Calculations with PBEsol in VASP serve to establish the share of Pt replaced by Au at which Pt (fcc) attains a density of 21.621 g/cm³, within 0.100 g/cm³. The available runs are restricted to the settings 0, 25, 50, 75 and 100 %.

Starting at 100 %, the calculation returns 19.221 g/cm³. Because the initial run was made at the extreme setting and its value was too low, the search could continue in one direction only. At 50 % the value is 20.414 g/cm³.

Since the last step did not go far enough, the setting is advanced to 25 %, which yields 20.987 g/cm³. The direction of the last step was correct, but the target was not reached. Continuing to 0 % gives 21.571 g/cm³. This meets the target within the tolerance, and the search is concluded.